In this exercise we look among 10 crystals that contain ruthenium for one with a volume per atom of 15.52 Å³, within 0.10 Å³. The volume per atom is calculated for one candidate at a time with SevenNet-0 in SevenNet.

To guide the choice, the table below lists the mean atomic mass of each candidate, which is already known.

```
candidate   structure  mean atomic mass (u)
ScRu        CsCl type                  73.0
ZrRuPb2O6      P4/mmm                  70.3
SrRu2PbO6        Imm2                  59.3
Sc2FeRuO6          R3                  34.3
Hf2VRu3Si3       Amm2                  88.4
CoPtRu2Si8       R-3m                  56.7
Al6CoNiRu4       Cmmm                  57.0
PtRuSiGe       Pmc2_1                  99.2
TaNbRuO6         C2/m                  52.3
NiRu2           P-3m1                  86.9
```

The choice of candidates is guided by earlier results for crystals that contain ruthenium, in which a higher mean atomic mass mostly comes with a larger volume per atom.

We start with Al6CoNiRu4, whose volume per atom comes out as 13.11 Å³. Since we are below the target, the next candidate should have a higher mean atomic mass. We choose NiRu2, whose mean atomic mass is 86.9 u, and get 12.99 Å³. Contrary to the rule of thumb, NiRu2 takes us further from the target. Clearly the mean atomic mass does not decide everything, and the search goes on. Because the value is below the target, we look for a higher mean atomic mass and take PtRuSiGe (99.2 u). Its result is 15.45 Å³. That makes this crystal the one sought, and no further candidates need to be checked.